Calculations with PBE in VASP are carried out on 13 crystals of space group P4/mmm, one at a time, to find one with a longitudinal speed of sound of 3.3 km/s, within 0.1 km/s.

For all candidates, the mean nearest-neighbour distance has already been calculated. The values are collected below.

| candidate | mean nearest-neighbour distance (Å) |
|---|---|
| PdRu | 2.707 |
| GaPb2SbO6 | 2.133 |
| HfAl2PbO6 | 1.998 |
| Zr2CuOs | 2.838 |
| HfWC2 | 2.237 |
| LaYAl2O6 | 2.026 |
| SrCaSn2O6 | 2.207 |
| Sc2PCl3 | 2.544 |
| TaCoRu2 | 2.700 |
| BaCaHf2O6 | 2.245 |
| Cd3SnTe4 | 3.055 |
| Cs2BrCl | 3.704 |
| Pb2TeSe | 3.204 |

For crystals of space group P4/mmm, previous results indicate that the longitudinal speed of sound is mostly lower where the mean nearest-neighbour distance is larger. The next candidate is chosen on this basis. The search begins with SrCaSn2O6. Its longitudinal speed of sound is calculated to be 6.8 km/s. Being above the target, this result points to a crystal with a larger mean nearest-neighbour distance. Pb2TeSe, whose mean nearest-neighbour distance is 3.204 Å, gives 3.1 km/s. A linear estimate from the two most recent results puts the target near a mean nearest-neighbour distance of 3.150 Å. The nearest remaining candidate is Cd3SnTe4 (3.055 Å), which yields 3.3 km/s. This crystal meets the criterion, and no further candidates need to be examined.